Screening of films that contain nickel for a target ionisation energy

Among 11 films that contain nickel, a crystal with an ionisation energy of 4.965 eV, within 0.100 eV, is sought. Candidates are calculated one after the other with PBEsol in Quantum ESPRESSO.

Values of mean nearest-neighbour distance from earlier calculations are given below for each candidate.

```
candidate          crystal structure    film  mean nearest-neighbour distance (Å)
CsRbNiF6(110)                  F-43m   6.1 Å                               2.0335
CaZrNi2Sb2(11-20)                R3m   8.7 Å                               2.5508
MgNiO2(11-20)                   R-3m   4.5 Å                               1.9811
NaNiO2(100)                     C2/m   5.0 Å                               1.9250
KMgNiIO6(11-20)                 P312   5.2 Å                               1.9535
VNiSi(110)              half-Heusler   7.7 Å                               2.2939
NiPtTe2(11-20)                   R3m   3.9 Å                               2.4857
TiNiO3(0001)                     R-3   9.0 Å                               1.8398
BaNiF4(010)                   Cmc2_1  21.6 Å                               2.0832
Ti2NiPtGe2(11-20)                R3m   8.1 Å                               2.3892
K4NiPt(11-20)                   R-3m   5.3 Å                               3.1026
```

The selection is guided by a trend seen in earlier results for films that contain nickel: where the mean nearest-neighbour distance is larger, the ionisation energy is mostly lower.

A first calculation was made for KMgNiIO6(11-20), giving 5.910 eV. The last result lies above the target, which points to a crystal with a larger mean nearest-neighbour distance. BaNiF4(010), at 2.0832 Å, produces 5.582 eV. A linear estimate from the last two results places the target near a mean nearest-neighbour distance of 2.3272 Å. The closest remaining candidate is VNiSi(110), at 2.2939 Å, for which 4.899 eV was obtained. This crystal is therefore taken to be the one sought, and the search is concluded after three runs.